### The strain along [001] under uniaxial stress at which Pb3Te2S (I4/mmm) reaches a chosen density

At which strain along [001] under uniaxial stress does the density of Pb3Te2S (I4/mmm) come to 7.61 g/cm³, within 0.02 g/cm³? This is determined here with PET-MAD-S 1.6 calculations carried out in UPET 0.3.1. The calculations are possible at the settings -2.4, -1.2, 0, +1.2 and +2.4 % and at no others.

As a starting point, a run at 0 % yields 7.76 g/cm³. So far the value is too high. Since stretching a crystal usually lowers its density, the next setting should lie on the side that corrects this, and +1.2 % was chosen. It gave 7.69 g/cm³. A straight line through the last two results reaches the target at about +2.6 %. The nearest available setting is +2.4 %, which gives 7.61 g/cm³. This is close enough to the target to end the search, which took three runs in total.